### Determination of the strain along [100] under uniaxial stress at which Si5Ge3 (Cm) attains a target mean nearest-neighbour distance

For Si5Ge3 (Cm), the strain along [100] under uniaxial stress giving a mean nearest-neighbour distance of 2.377 Å, with a tolerance of 0.001 Å, was searched for. The calculations were carried out at the PBEsol level using the unnamed plane-wave code. For this search, computations are limited to the settings -1.5, -0.75, 0, +0.75 and +1.5 %.

The starting point was -0.75 %, for which 2.367 Å was found. So far the result is too low. It is known that stretching a crystal usually moves its atoms apart. Accordingly, 0 % is chosen as the next setting, and 2.372 Å is obtained. Drawing a straight line through the last two points yields about +0.75 % for the target. The next run was therefore performed at +0.75 %, giving 2.377 Å. The target of 2.377 Å is thus met within the tolerance, and the search is ended after three runs.

The complete sequence of runs is given in the following table.

```
strain (%)  mean nearest-neighbour distance (Å)
-0.75                                     2.367
0                                         2.372
0.75                                      2.377
```